The aim is to find the pressure at which AlAs (zinc blende) has a band gap of 2.031 eV, within 0.008 eV. The runs use HSE06@PBE in GPAW 26.7.0. The crystal structures had been relaxed with PBEsol before these calculations. The possible settings are 0, 2, 4 and 8 GPa. Values between them were not calculated.

The search starts at 4 GPa. This gives 2.016 eV. This is too low. One run does not show which way to go. A second run is made at 8 GPa. It gives 1.945 eV. The step went the wrong way. At 2 GPa, on the other side, the value is 2.054 eV. The results for 2 GPa and 4 GPa lie on either side of the target of 2.031 eV. These two settings are neighbours, so no setting between them is available. Neither result is within the tolerance. The nearer one is 4 GPa, at 2.016 eV. A straight line between them gives about 3.2 GPa.

A full list of the runs follows. The table keeps the order in which they were made.

| pressure (GPa) | band gap (eV) |
|---|---|
| 4 | 2.016 |
| 8 | 1.945 |
| 2 | 2.054 |